Question: at which share of Si replaced by Hf does the mean nearest-neighbour distance of Si3SnO8 (Immm) reach 1.9143 Å, within 0.0100 Å? Calculations with r2SCAN in the unnamed code are used to answer it. Runs are available only at 0, 33.3, 66.7 and 100 %.

Run 1 was made at 100 % and gave 2.0748 Å.

Run one was made at the end of the range and returned too high a value. That leaves settings on one side only. 33.3 % comes next and gives 1.8049 Å.

Drawing a straight line through the last two results puts the target near 60 %. At 66.7 %, the nearest setting available, the result is 1.9081 Å.

Since this is within tolerance, the search ends after three runs.